## Finding the shear strain between [010] and [100] that gives AlB2N3 (Cm) a chosen band gap

For AlB2N3 (Cm), the shear strain between [010] and [100] is varied until the band gap reaches 3.833 eV within 0.010 eV, with each run calculated by HSE06@PBE in GPAW 26.7.0. The crystal structures had been relaxed with rev-vdW-DF2 before these calculations. The choice is limited to 0, +1.2, +2.4 and +3.6 %, because runs were possible only at these settings.

At +1.2 %, the first calculation gives 3.985 eV. Because the value is too high and one run gives no direction, a second calculation is done at +2.4 %. The result is 3.908 eV. The last two runs give a linear estimate of about +3.6 %. The nearest setting to this is +3.6 %, where the result is 3.829 eV. The difference from the target is within the tolerance, and the search was complete after three runs.